The goal is an elastic constant C44 of 78 GPa, within 3 GPa. The candidates are 15 crystals that contain copper. We compute them one by one using EAM in LAMMPS. First, the known values. Earlier calculations give each candidate's volume per atom, as listed here.

```
candidate    structure  volume per atom (Å³)
Ni3CuAg2          P3m1                 13.61
Cu4Pt             R-3m                 12.25
AlCu2Ag            R3m                 14.61
Fe5Co6CuPt2       P4mm                 11.54
Co2CuAg           P3m1                 13.04
AlCo3Cu4          P3m1                 11.96
CoCu         CsCl type                 11.68
Co2Ni3Cu3        P-4m2                 11.27
NiCu2Ag          I-4m2                 13.32
FeCo2Cu         P4/mmm                 11.45
Al2Co2Cu          R-3m                 13.26
CuPt7            Fm-3m                 14.48
Fe5Cu3            R-3m                 11.89
Fe7Cu            Fm-3m                 11.94
Co2Cu4Pt           R3m                 12.03
```

Here is a rule of thumb for crystals that contain copper. When the volume per atom is larger, the elastic constant C44 is mostly lower. Earlier results support this, and we use it to choose.

The first candidate is FeCo2Cu. Its elastic constant C44 comes out at 94 GPa. Above target. We go to Fe7Cu, with its larger volume per atom of 11.94 Å³, and get 79 GPa. That result falls inside the tolerance. The search ends here with this crystal, after two runs.